## Screening crystals of space group I4/mmm for a target Debye temperature

Aim: find which of 17 crystals of space group I4/mmm has a Debye temperature of 589.57 K, within 20.00 K. The Debye temperature is calculated with PET-MAD-S 1.6 in UPET, one candidate at a time. Earlier calculations give the volume per atom of each candidate. The table lists them.

\begin{tabular}{lr}
\hline
candidate & volume per atom (Å³) \\
\hline
Zr2Ta3C5 & 11.872 \\
Zr2Zn & 20.368 \\
Ca2Sb & 31.328 \\
YSc2InAs4 & 22.494 \\
K2Na3F5 & 15.227 \\
Ca2Bi & 32.875 \\
HfAgGe & 17.940 \\
WSi2 & 13.334 \\
LaAl8Cu4 & 15.463 \\
TaAs2 & 16.671 \\
Y2Sc3N5 & 12.785 \\
Ti2NbN3 & 9.976 \\
Al4CuMo & 17.479 \\
Al4CuW & 17.585 \\
Ba2HfSe4 & 31.134 \\
HfTi2N3 & 10.385 \\
Ca2As & 27.061 \\
\hline
\end{tabular}

The choice uses a trend seen before in crystals of space group I4/mmm. Crystals of this kind with a larger volume per atom mostly have a lower Debye temperature.

1. The search starts with YSc2InAs4. Result: 316.62 K.
2. The result is too low. Next is a crystal with a smaller volume per atom: Ti2NbN3, with 9.976 Å³. It gives 672.52 K.
3. A straight line through the last two results puts the target at a volume per atom of about 12.894 Å³. Closest among those left is Y2Sc3N5 (12.785 Å³), which gives 740.69 K.
4. The result of Y2Sc3N5 contradicts the rule of thumb. It lies further from the target. The volume per atom is not the only factor. The search goes on. Since the value is too high, I choose a crystal with a larger volume per atom, namely Zr2Zn at 20.368 Å³. Its result is 268.33 K.
5. A linear estimate places the target near a volume per atom of 15.211 Å³. The next candidate is K2Na3F5 (15.227 Å³), the closest of those remaining, with a result of 397.26 K.
6. Too low. So the next candidate has a smaller volume per atom. This is WSi2, at 13.334 Å³. Result: 581.84 K.

It meets the target of 589.57 K within the tolerance. The search stops after six runs.